Our task is to find the biaxial strain in the (001) plane at which Mg4ZrN4 (P-43m) has a band gap of 2.335 eV, within 0.007 eV. We shall do this by running TPSS calculations in VASP. The crystal structures used here had already been relaxed with PBE, which is a different method. You cannot pick any setting you like, though. A run can be carried out at 0, +0.5, +1 and +1.5 % only.

We begin at 0 %, which gives 2.425 eV. Our first run sat at one end of the range of settings, and the value it gave was too high. The only way forward is towards the other end, so we try +0.5 % next and obtain 2.380 eV.

Fitting a straight line to the last two runs puts the target at about +1.00 %. Running at the nearest available setting, +1 %, we obtain 2.335 eV. This is near enough to 2.335 eV, so we stop after three runs.